# Target lattice parameter c of Sc (hcp) via control of pressure

This search determines the pressure that brings the lattice parameter c of Sc (hcp) to 5.1369 Å, within 0.0070 Å. Calculations use r2SCAN and are performed in the unnamed code. Runs are available only at the following settings: 0, 1.5, 3 and 4.5 GPa.

Starting at 0 GPa, the result is 5.1824 Å. The current result is too high. It is known that pressure usually shortens the lattice parameters. Accordingly, 3 GPa is chosen next. Result: 5.0864 Å. The last two results, joined by a straight line, put the target near 1.4 GPa. The run is made at 1.5 GPa, the closest available setting, and gives 5.1322 Å. The tolerance is met. No further runs are made.